The biaxial strain in the (001) plane is sought at which WO3 (P2_1/c) has a minimum direct gap of 1.80 eV (tolerance 0.02 eV). Runs are done with PBE in VASP. The crystal structures were relaxed with PBEsol beforehand. No settings other than -0.75, 0, +0.75 and +1.5 % can be run.

The initial calculation is made at 0 % and returns 1.68 eV. This is too low, and the direction is not yet known. A second run at +1.5 % gives 1.46 eV. The last two runs, joined by a straight line, point to roughly −0.82 %. Run at −0.75 %: 1.80 eV. That meets the target of 1.80 eV within the set tolerance, so no further runs are needed.

The table below lists all runs described above, in the order in which they were made.

\begin{tabular}{lr}
\hline
strain (\%) & minimum direct gap (eV) \\
\hline
0 & 1.68 \\
1.5 & 1.46 \\
-0.75 & 1.80 \\
\hline
\end{tabular}